Finding the biaxial strain in the (0001) plane that gives Al2GaAs2P (P3m1) the wanted volume per atom

For Al2GaAs2P (P3m1), we search for the biaxial strain in the (0001) plane that gives a volume per atom of 22.63 Å³ within 0.05 Å³, calculating each setting with PBEsol in VASP. Keep in mind that calculations are available only at -1, 0, +1 and +2 %, so the answer has to be one of these settings.

The calculation at 0 % comes out at 21.98 Å³. So far the result is too low. Recall that stretching a crystal usually gives it more volume. Following that, we try +2 % next and obtain 22.64 Å³. That is close enough to the target of 22.63 Å³, and the search ends after two runs. An interpolation between the calculated points puts the exact value of 22.63 Å³ at roughly +1.97 %.